The effective electron mass of CdSe (zinc blende) as a function of share of Cd replaced by Mg: work so far

Using WC in Quantum ESPRESSO 7.5, we search for the share of Cd replaced by Mg that brings the effective electron mass of CdSe (zinc blende) to 0.061 mₑ, accepting any result within 0.010 mₑ. The crystal structures were relaxed beforehand with HSE06, a different method from the one used for these values. The available settings are 0, 25, 50, 75 and 100 %, and any answer must come from this list.

A first run at 75 % yields 0.157 mₑ.

The value is above the target. With only one point we cannot yet see the direction, so the next run was at 25 %, giving 0.088 mₑ.

From a linear estimate through the last two points, the target lies near 5 %. We ran the closest available setting, 0 %, and obtained 0.038 mₑ.

The target of 0.061 mₑ lies between the results for 0 % and 25 %, which are neighbouring settings, but neither result falls within the tolerance. The closest is 0 %, at 0.038 mₑ. A straight line between the two results reaches the target at about 12 %.